## Searching crystals of three elements for a target minimum direct gap

To find which of 13 crystals of three elements reaches a minimum direct gap of 3.289 eV within 0.200 eV, the candidates are calculated in turn with vdW-DF3-opt2 in Quantum ESPRESSO.

The following table gives the mean nearest-neighbour distance of the candidates, as obtained in earlier calculations.

\begin{tabular}{lrr}
\hline
candidate & structure & mean nearest-neighbour distance (Å) \\
\hline
AlIn2P3 & Imm2 & 2.434 \\
Pb3Te2Se & P-3m1 & 3.171 \\
Sr2SiO4 & I4/mmm & 2.028 \\
GaCuS2 & I-42d & 2.291 \\
BaCu2O2 & I4\_1/amd & 1.995 \\
InAlSb2 & Pmn2\_1 & 2.715 \\
MgMoO4 & I4\_1/a & 1.865 \\
Li2HfF6 & P-31m & 2.013 \\
HfSi5N8 & I-4 & 1.765 \\
AgNbO3 & P4mm & 2.074 \\
TiSiC2 & Pmc2\_1 & 1.914 \\
SrCu2O2 & I4\_1/amd & 1.963 \\
ScAgO2 & P6\_3/mmc & 2.087 \\
\hline
\end{tabular}

For crystals of three elements, earlier results indicate that the minimum direct gap is mostly smaller where the mean nearest-neighbour distance is larger. The search uses this to decide which candidate to try.

The search begins with SrCu2O2, which gives 1.831 eV. Because the value is too low, the search turns to HfSi5N8, which has a smaller mean nearest-neighbour distance (1.765 Å). The calculation gives 3.412 eV. With this result inside the tolerance, the crystal is identified, and the workflow stops after two runs.